Calculations with CHGNet 0.3.0 in the chgnet package were performed for one candidate at a time, to identify which of 12 crystals of two elements has an elastic constant C44 of 29.57 GPa within 3.00 GPa. Values of the mean nearest-neighbour distance from earlier calculations are collected below for all candidates.

| candidate | structure | mean nearest-neighbour distance (Å) |
|---|---|---|
| SiC | zinc blende | 1.90 |
| TiO2 | P4_2/mnm | 1.97 |
| CO2 | P4_12_12 | 1.38 |
| Rb2Se | antifluorite | 3.51 |
| LaN | rock salt | 2.65 |
| LiIn | CsCl type | 2.94 |
| CdPd | WC type | 2.83 |
| GaSb | zinc blende | 2.69 |
| Ag3Au | Cu3Au type | 2.94 |
| CdTe | zinc blende | 2.87 |
| NbN | WC type | 2.25 |
| OsSi | P2_13 | 2.41 |

The choice of candidates relied on earlier results for crystals of two elements, in which the elastic constant C44 is mostly lower where the mean nearest-neighbour distance is larger. Starting with GaSb, the elastic constant C44 comes out as 6.28 GPa. This is below the target, so a crystal with a smaller mean nearest-neighbour distance was chosen next: OsSi, whose mean nearest-neighbour distance is 2.41 Å. It gives 27.63 GPa. The result matches the target of 29.57 GPa within the tolerance, so this is the crystal sought.